At what share of As replaced by P does the density of AlAs (zinc blende) come to 3.64 g/cm³? A result within 0.07 g/cm³ is accepted, and each run is made with PBEsol in VASP 6.6.1. Only a limited set of settings is available for the calculations, namely 0, 25, 50, 75 and 100 %.

At 100 %, the calculation yields 2.35 g/cm³. The first run was made at the extreme setting, and the value obtained is too low. Only settings on one side remain, so 75 % is taken next. It gives 2.72 g/cm³. The last step went in the right direction but not far enough, so the setting is moved further, to 50 %. This gives 3.07 g/cm³. Drawing a straight line through the two most recent results places the target at about 9 %. The calculation is carried out at 0 %, the setting closest to this, giving 3.69 g/cm³. The target of 3.64 g/cm³ is thus met within the tolerance, and the search is complete after four runs.